At which biaxial strain in the (001) plane does the bulk modulus of BAs (zinc blende) reach 134 GPa, within 1 GPa? Calculations with PBEsol in Quantum ESPRESSO 7.5 answer this. The data set covers 0, +0.75, +1.5 and +2.25 % and no other settings.

The first run, at 0 %, gives 140 GPa.

At the end setting of the first run, the value was too high. So the search can only move one way. +1.5 % comes next, with a result of 128 GPa.

A linear estimate from the last two runs gives about +0.75 %. We run at the nearest setting, +0.75 %, and get 134 GPa.

The target is met within the tolerance. The search ends after three runs.